Of 12 crystals with the rock-salt structure, one was sought with a maximum zone-centre phonon frequency without LO shift of 227.3 cm⁻¹, within 20.0 cm⁻¹. The maximum zone-centre phonon frequency without LO shift was calculated candidate by candidate, using SevenNet-l3i5 in SevenNet 0.13.0.

Values of bulk modulus from earlier calculations, one per candidate:

| candidate | bulk modulus (GPa) |
|---|---|
| ZrN | 240.39 |
| LaSe | 75.15 |
| GaN | 209.27 |
| YSb | 61.03 |
| InP | 75.30 |
| InSb | 48.95 |
| LaS | 83.42 |
| GaP | 81.80 |
| YN | 155.22 |
| TiN | 290.21 |
| MnS | 49.86 |
| PbSe | 45.86 |

Guide for the choice: in earlier results for crystals with the rock-salt structure, those with a higher bulk modulus mostly also had a higher maximum zone-centre phonon frequency without LO shift.

1. The search began with ZrN. Result: 452.3 cm⁻¹.
2. To bring the value down toward the target, a lower bulk modulus was tried: GaP, at 81.80 GPa, which gave 116.8 cm⁻¹.
3. A linear estimate gave a bulk modulus of about 134.03 GPa for the target. Among the remaining crystals, YN (155.22 GPa) came nearest. It gave 228.7 cm⁻¹.

Its result lay within the tolerance, so this was the crystal looked for. The search ended after three runs.